Problem: at which share of Sr replaced by Ca does the mean nearest-neighbour distance of Sr3PbO (Pm-3m) reach 2.70 Å, within 0.01 Å? We answer this with PBEsol calculations in VASP. Calculations are available only at the following settings: 0, 33.3, 66.7 and 100 %.

The first run, at 100 %, gives 2.60 Å.
Here the first result is too low, and it came from an extreme setting. That leaves settings on one side only. Taking 66.7 % next, we obtain 2.65 Å.
Drawing a straight line through the last two points gives an estimate of about 33 %. We run the nearest setting, 33.3 %, and get 2.70 Å.
With this result inside the tolerance, the search ends after three runs.